The task is to find the biaxial strain in the (001) plane that brings the volume per atom of CaMg2CdSe4 (Cm) to 29.0 Å³, within 0.1 Å³. Each run is a calculation with r2SCAN in VASP. Only the settings 0, +1, +2 and +3 % can be computed. Values between them are not available.

We begin at +3 %. The result is 29.6 Å³. So far the result is too high. It is known that stretching a crystal usually gives it more volume. The search therefore moves to +2 %. The value there is 29.4 Å³. On a linear estimate, the target lies at about 0.0 %. The nearest setting we can use is 0 %. There the value is 29.0 Å³. This lies within the tolerance of the target, so the search ends.